## Finding a target surface energy among films with (10-10) faces

The question here is which of 13 films with (10-10) faces reaches a surface energy of 1.7 J/m², within 0.1 J/m². Candidates are calculated one after the other with PET-OMAD-S, using UPET 0.3.1.

Earlier calculations give the mean nearest-neighbour distance for every candidate, as shown in the following table.

| candidate | crystal structure | film | mean nearest-neighbour distance (Å) |
|---|---|---|---|
| MgAg(10-10) | R-3m | 4.3 Å | 2.771 |
| V2N3(10-10) | P-3m1 | 4.8 Å | 1.657 |
| ZnO(10-10) | wurtzite | 14.0 Å | 1.927 |
| MgZnCdTe3(10-10) | P6_3mc | 11.6 Å | 2.689 |
| K(10-10) | P6_3/mmc | 16.3 Å | 4.619 |
| AlN(10-10) | wurtzite | 13.6 Å | 1.852 |
| MoN(10-10) | P6_3/mmc | 12.3 Å | 2.117 |
| Hf2CN(10-10) | R-3m | 3.7 Å | 2.071 |
| TiPdGe(10-10) | P-62m | 13.2 Å | 2.531 |
| TaNb2C3(10-10) | P-3m1 | 8.2 Å | 2.092 |
| NiAgSn2(10-10) | P-3m1 | 14.3 Å | 2.589 |
| WTeO6(10-10) | R-3 | 4.4 Å | 1.870 |
| ZrMo2N3(10-10) | P6_322 | 4.3 Å | 2.057 |

Among films with (10-10) faces, earlier results suggest that the surface energy mostly falls as the mean nearest-neighbour distance rises. The search uses this to choose the next candidate.

For the first candidate, TaNb2C3(10-10), the calculation gives 3.5 J/m². To bring the result down, the search picks a crystal with a larger mean nearest-neighbour distance: MgZnCdTe3(10-10) (2.689 Å). It gives 0.2 J/m². Drawing a straight line through the last two points gives a mean nearest-neighbour distance of roughly 2.418 Å for the target, and the nearest remaining candidate, TiPdGe(10-10) (2.531 Å), yields 1.7 J/m². The target is met by TiPdGe(10-10), with a result of 1.7 J/m². This took three runs.